At which strain along [001] under uniaxial stress does the density of CdSe (rock salt) reach 7.124 g/cm³, within 0.005 g/cm³? This is determined by calculations with PBEsol in GPAW. Calculations can be carried out at -1.5, -0.75, 0, +0.75 and +1.5 % and at no other settings.

The search begins at 0 %, which gives 7.160 g/cm³. The value so far is too high. Since stretching a crystal usually lowers its density, the next setting was taken on the side this indicates: +1.5 %, which gave 7.111 g/cm³.

The linear estimate is about +1.10 %. Nearest setting: +0.75 %. Result: 7.135 g/cm³. The target of 7.124 g/cm³ is bracketed by the results for +0.75 % and +1.5 %, and these settings are neighbours, but both results are outside the tolerance. The search therefore ends without a setting. The closest result is 7.135 g/cm³, obtained with +0.75 %. A straight line between the two results gives about +1.09 %.